For a set of 9 films that contain silver, a candidate with a surface energy of 1.383 J/m², within 0.020 J/m², was sought. The calculations were performed with LAMMPS and EAM, one candidate at a time.

The following table lists the candidates together with their mean nearest-neighbour distance, taken from earlier calculations.

| candidate | crystal structure | film | mean nearest-neighbour distance (Å) |
|---|---|---|---|
| AgAu6(001) | C2/m | 6.4 Å | 2.72 |
| Ag2Au(0001) | CdI2 type | 14.5 Å | 2.85 |
| Al3Ag(010) | R-3m | 4.3 Å | 2.76 |
| CoCu2Ag(110) | P4/mmm | 7.6 Å | 2.53 |
| ZrAg(110) | P4/nmm | 9.7 Å | 2.89 |
| Cu2Ag(10-10) | P-3m1 | 11.7 Å | 2.54 |
| AlAg3(100) | I4/mmm | 6.0 Å | 2.83 |
| AgPb(110) | CsCl type | 10.4 Å | 3.03 |
| CoCuAg2(010) | C2/m | 5.4 Å | 2.56 |

For films that contain silver, earlier results indicate that the surface energy is mostly lower when the mean nearest-neighbour distance is larger. This relation was applied in selecting the candidates.

The calculation for AlAg3(100), chosen as the first candidate, yielded 0.991 J/m².

The result lay below the target. Accordingly, a candidate with a smaller mean nearest-neighbour distance was selected, namely CoCuAg2(010) (2.56 Å), which gave 1.302 J/m².

This result is too low, so a crystal with a smaller mean nearest-neighbour distance was chosen next: CoCu2Ag(110), whose mean nearest-neighbour distance is 2.53 Å. It gave 1.384 J/m².

With this value, the crystal sought was found, and no further candidates were examined.